**Finding the share of Al replaced by Sc that gives AlN (zinc blende) the right lattice parameter a**

The question is which share of Al replaced by Sc gives AlN (zinc blende) a lattice parameter a of 4.5665 Å, within a tolerance of 0.0200 Å. Each step is a calculation with LDA, carried out in SIESTA. Because runs can only be performed at 0, 25, 50, 75 and 100 %, the question comes down to choosing among these settings.

Starting at 100 %, the calculation returns 4.8078 Å. The search began at the edge of the range, where the result turned out too high. That narrowed the options to settings on one side only, and the following run, with 50 %, gives 4.5791 Å. With that, the target of 4.5665 Å is met within the tolerance, and two runs turned out to be enough.